Screening crystals of two elements for shear modulus

Calculations with PET-MAD-S 1.6 in UPET, done one candidate at a time, are used to find which of 10 crystals of two elements has a shear modulus of 24.31 GPa within 2.00 GPa.

The table lists the mean nearest-neighbour distance for each candidate, known from earlier calculations.

| candidate | mean nearest-neighbour distance (Å) |
|---|---|
| Si2C (P-3m1) | 1.943 |
| WMo (Cmmm) | 2.739 |
| Ge5Pb (P2_1) | 2.535 |
| NaBr (NiAs type) | 3.011 |
| Si5Sn (Amm2) | 2.385 |
| YBi2 (Cmce) | 3.185 |
| TaN (rock salt) | 2.197 |
| CaCd (CsCl type) | 3.301 |
| Na5Li (P-3m1) | 3.499 |
| TaNb6 (I4/mmm) | 2.870 |

In earlier results for crystals of two elements, crystals whose mean nearest-neighbour distance is larger mostly had a lower shear modulus. The search follows this rule within the family.

For CaCd, the first candidate, the calculation gives 20.08 GPa. The value is below the target. A candidate with a smaller mean nearest-neighbour distance, YBi2 at 3.185 Å, gives 24.03 GPa. The search ends here, since this crystal meets the target of 24.31 GPa.